## Searching films that contain mercury for a target electron affinity

Which of 11 films that contain mercury has an electron affinity of 4.317 eV, within 0.030 eV? The electron affinity is calculated for one candidate at a time with PBE in Quantum ESPRESSO.

The following table gives the band gap of the candidates, as obtained in earlier calculations.

| candidate | crystal structure | film | band gap (eV) |
|---|---|---|---|
| HgCdSe2(11-20) | P3m1 | 6.6 Å | 1.32 |
| Hg5Te2Se2S(11-20) | R3m | 6.8 Å | 0.68 |
| HgSnPN(11-20) | P3m1 | 3.9 Å | 1.26 |
| ZnHgSe2(11-20) | P3m1 | 8.5 Å | 1.17 |
| Cd3HgSe2S2(010) | Cm | 6.5 Å | 1.54 |
| BeCdHgTe3(11-20) | P3m1 | 6.7 Å | 1.33 |
| Cd4HgS5(11-20) | R3m | 6.3 Å | 1.49 |
| Mg2CdHgTe4(010) | Cm | 4.7 Å | 2.06 |
| CdHgSeS(11-20) | P3m1 | 8.6 Å | 1.16 |
| Hg2SeS(11-20) | P3m1 | 8.7 Å | 0.86 |
| CdHgTeS(11-20) | – | 8 Å, Te at the surface | 0.71 |

Among films that contain mercury, a larger band gap has mostly gone with a smaller electron affinity in earlier results. This trend guides the choice of candidates.

The first calculation is for Cd3HgSe2S2(010). Its electron affinity comes out as 4.259 eV.

The last result falls short of the target, so Cd4HgS5(11-20) is calculated next, with a smaller band gap of 1.49 eV. It gives 4.329 eV.

With this result inside the tolerance, the crystal is identified, and the workflow stops after two runs.